### Matching a target longitudinal speed of sound within a set of crystals with the rock-salt structure

Our target is a longitudinal speed of sound of 5.7 km/s, within 0.3 km/s, among 9 crystals with the rock-salt structure. Candidates are calculated one at a time with RPBE in VASP. Below, the candidates are listed together with their known mean atomic mass.

| candidate | mean atomic mass (u) |
|---|---|
| CrN | 33.0 |
| TiN | 30.9 |
| GeTe | 100.1 |
| ScN | 29.5 |
| AlN | 20.5 |
| ZrN | 52.6 |
| PbTe | 167.4 |
| PbS | 119.6 |
| SnTe | 123.2 |

In earlier results for crystals with the rock-salt structure, candidates with a higher mean atomic mass mostly had a lower longitudinal speed of sound, so we let the mean atomic mass steer the search.

The first candidate is CrN, with a longitudinal speed of sound of 7.8 km/s. Being above the target, this calls for a candidate with a higher mean atomic mass. ZrN, at 52.6 u, gives 7.8 km/s. Since the value is too high, the next candidate should have a higher mean atomic mass. We chose GeTe, with 100.1 u, and found 4.0 km/s. None of the candidates left untried has a mean atomic mass between 52.6 u and 100.1 u, which is where the results and the search rule place the crystal we want. We therefore close the search without a match. Of all the crystals computed, GeTe came nearest, at 4.0 km/s.